We want to find the share of Co replaced by Mn at which CoB (Pnma) has a density of 7.08 g/cm³, give or take 0.05 g/cm³. To do so, we run calculations with SevenNet-0 in SevenNet 0.13.0. Only the following settings can be computed: 0, 25, 50, 75 and 100 %.

We begin at 100 %, which gives 6.55 g/cm³. The first run already used a setting at one end of the available range, and its result came out too low. That leaves only settings on one side to try, so the next run uses 50 %. It gives 7.07 g/cm³. That result lies within the tolerance, and the search ends here, after two runs.